Searching among crystals of space group Pm-3m for a chosen minimum direct gap

The task is to pick, from 10 crystals of space group Pm-3m, a crystal with a minimum direct gap of 1.421 eV within 0.100 eV. We calculate the minimum direct gap with HSE06@PBE in GPAW 26.7.0, one candidate at a time. Before these calculations, all structures were relaxed with PBEsol. The following table gives the known mean atomic mass for every candidate.

\begin{tabular}{lr}
\hline
candidate & mean atomic mass (u) \\
\hline
Ca3BiCl3 & 62.22 \\
Ca3BiN & 68.64 \\
Mg3CdO4 & 31.17 \\
Mg3SbH3 & 28.24 \\
K3AuO & 66.05 \\
CsRb3H4 & 49.17 \\
Sr3BiN & 97.17 \\
Li3ClO & 14.45 \\
Na3AgO & 38.57 \\
Sr3AsN & 70.36 \\
\hline
\end{tabular}

The choice is guided by a trend seen in earlier results for crystals of space group Pm-3m: a higher mean atomic mass mostly comes with a smaller minimum direct gap.

We begin with K3AuO, which gives 1.908 eV. Being above the target, this points to a higher mean atomic mass, so we try Sr3AsN at 70.36 u. It yields 1.440 eV. For Sr3AsN we obtain 1.440 eV, which meets the target. The search needed two runs.